Our question: among 13 films that contain scandium, which one has a density of states near the Fermi level of 1.52 states/eV per atom, to within 0.03 states/eV per atom? Each candidate is calculated separately with PBEsol in VASP.

Before we start, it helps to look at the mean nearest-neighbour distance of each candidate, which is known from earlier calculations.

```
candidate            crystal structure                     film  mean nearest-neighbour distance (Å)
Sc3Ta3AlGa3In2(110)                  –   7 Å, In at the surface                               2.7348
ScTi2N3(010)                      Immm                    6.4 Å                               2.0790
MgSc6Zn2Al3(110)                     –   7 Å, Zn at the surface                               2.8893
ScTaC2(11-20)                     R-3m                    4.8 Å                               2.1560
Sc2InNi2(100)                        –   7 Å, Ni at the surface                               2.5412
Sc2Al(10-10)                  P6_3/mmc                   12.6 Å                               2.8521
ScPd3(111)                  Cu3Au type                    9.1 Å                               2.7164
Sc2CO(10-10)                      R-3m                    4.6 Å                               2.0711
Mg3Sc3Al2(111)                       –  10 Å, Mg at the surface                               3.0065
Sc2CdAgGe2(10-10)                    –   8 Å, Cd at the surface                               2.6937
Sc3Al(111)                           –  10 Å, Sc at the surface                               3.0116
LaMg2ScGa2(110)                      –   9 Å, La at the surface                               2.7374
ScS(110)                     rock salt                   14.6 Å                               2.5379
```

Among films that contain scandium, earlier results show that the density of states near the Fermi level is mostly higher when the mean nearest-neighbour distance is larger. This guides our choice of candidate. We start with ScTaC2(11-20). The calculation gives 0.48 states/eV per atom. Since the value falls short, we look for a larger mean nearest-neighbour distance. Sc3Al(111) has 3.0116 Å, and its result is 1.54 states/eV per atom. This is within the tolerance of the target, so this crystal is the one we were looking for.